The question is at which strain along [0001] under uniaxial stress the mean nearest-neighbour distance of Sc3AlO6 (R3) reaches 1.991 Å, within 0.001 Å. This is answered by calculations with PBE in Quantum ESPRESSO. It should be kept in mind that calculations are possible at -3, -1.5, 0, +1.5 and +3 % and at no other settings.

The initial run was done at -1.5 % and yields 1.987 Å.

The value so far is too low. Since stretching a crystal usually moves its atoms apart, the next run uses +1.5 %, which gives 1.995 Å.

A straight line through the last two runs reaches the target at about 0.0 %. The nearest available setting is 0 %, which gives 1.991 Å.

This falls within the tolerance, so the search is complete after three runs.